Using VASP with PBE, a series of runs for Cd3Te2S (I-4m2) was made to locate the biaxial strain in the (100) plane that gives a density of 5.187 g/cm³ to within 0.009 g/cm³. Runs are restricted to -1, 0, +1 and +2 %.

The first run, at 0 %, gives 5.303 g/cm³.

Given that stretching a crystal usually lowers its density, and that the value so far is too high, the next setting is +2 %. It gives 5.183 g/cm³.

The result meets the target of 5.187 g/cm³ within the tolerance, which ends the search.

To obtain 5.187 g/cm³ exactly, interpolation between the runs suggests a setting of about +1.93 %.